Sought here is the biaxial strain in the (110) plane that gives EuPd2Ge2 (P4/nmm) a strain normal to the plane of -0.90 % within 0.20 %. The values come from PBE in VASP 6.6.1. Runs are possible only at -1.5, -0.75, +0.75 and +1.5 %.

A first calculation at -1.5 % returns 2.25 %. Next is -0.75 %, chosen because a crystal that is stretched in a plane usually gets thinner across it and the value so far is too high. It gives 1.05 %. By a linear estimate, the target lies at about +0.47 %. Running at the nearest setting, +0.75 %, yields -0.95 %. The target of -0.90 % is met within the tolerance, and the search is complete after three runs.